Matching a target electron affinity within a set of films that contain oxygen

Among 12 films that contain oxygen, we look for one whose electron affinity comes to 2.98 eV, with a tolerance of 0.10 eV. We compute the electron affinity candidate by candidate, using PBE in Quantum ESPRESSO.

The following table shows the band gap of the candidates, which earlier calculations provide.

| candidate | crystal structure | film | band gap (eV) |
|---|---|---|---|
| ZrTiO4(010) | Pc | 10.0 Å | 2.924 |
| Ba2HfO4(001) | I4/mmm | 20.3 Å | 2.678 |
| ScGaO3(100) | C2/m | 6.3 Å | 3.561 |
| CrO2(001) | P4_2/mnm | 5.8 Å | 0.652 |
| Mg2ZnO3(100) | C2/m | 6.4 Å | 2.313 |
| AlInO3(11-20) | R3c | 7.8 Å | 1.709 |
| ScAlO3(100) | C2/m | 12.5 Å | 4.149 |
| HfSiO4(001) | I4_1/a | 5.3 Å | 4.381 |
| PbSO3(010) | P2_1/m | 10.8 Å | 3.099 |
| SnSiO4(110) | I4_1/amd | 11.6 Å | 1.757 |
| SiGeO4(010) | P2_12_12 | 9.4 Å | 3.151 |
| ZnCdO2(010) | Cm | 8.6 Å | 0.753 |

For films that contain oxygen, earlier results link a larger band gap to a smaller electron affinity in most cases, and this guides the choice. Our first calculation treats SnSiO4(110) and gives an electron affinity of 6.13 eV. This is above the target, so we pick a crystal with a larger band gap next: HfSiO4(001), with a band gap of 4.381 eV. It gives 2.99 eV. That is close enough to 2.98 eV, and the search ends with this crystal.